At which biaxial strain in the (001) plane would the minimum direct gap of RbMg4ScAs4 (P2/m) come to 0.500 eV, within 0.005 eV? We answered this with PBEsol runs in GPAW. The search was limited to the settings for which runs were possible, namely 0, +1, +2 and +3 %.

At 0 %, the first result was 0.524 eV. With the first run at one end of the range and its value too high, the remaining settings all lay on one side. We ran +1 % next and obtained 0.516 eV.

A linear estimate from the last two runs put the target near +3.0 %, so we ran at +3 %, the closest setting available. It gave 0.429 eV. With the target between the values at +1 % and +3 %, the next choice was +2 %. This gave 0.497 eV. The value was within the tolerance, which ended the search.